### Search for the biaxial strain in the (001) plane that gives CsAu (CsCl type) a target phonon-limited electron mobility at 300 K normal to the strained plane

At which biaxial strain in the (001) plane does the phonon-limited electron mobility at 300 K normal to the strained plane of CsAu (CsCl type) come to 192.7 cm²/(V s), within 2.0 cm²/(V s)? Calculations with PBEsol, run in Quantum ESPRESSO, are used to answer this. Mobilities combine HSE06 bands (VASP) with GGA electron–phonon couplings (Quantum ESPRESSO). The available settings are limited to -1, -0.5, 0, +0.5 and +1 %.

The search begins at 0 %, which gives 163.8 cm²/(V s).

The value is too low, and the direction to go is not yet clear. A second run at +0.5 % gives 154.9 cm²/(V s).

The last change moved away from the target, so the other side is tried: at -0.5 %, 181.2 cm²/(V s) is obtained.

A linear estimate from the last two runs puts the target near -0.94 %. The closest setting available is -1 %, which gives 193.3 cm²/(V s).

The target of 192.7 cm²/(V s) is met within the tolerance. The search is complete after four runs.

For reference, the runs are tabulated below in the order in which they were made.

```json
[
  {"strain (%)": 0, "phonon-limited electron mobility at 300 K normal to the strained plane (cm²/(V s))": 163.8},
  {"strain (%)": 0.5, "phonon-limited electron mobility at 300 K normal to the strained plane (cm²/(V s))": 154.9},
  {"strain (%)": -0.5, "phonon-limited electron mobility at 300 K normal to the strained plane (cm²/(V s))": 181.2},
  {"strain (%)": -1, "phonon-limited electron mobility at 300 K normal to the strained plane (cm²/(V s))": 193.3}
]
```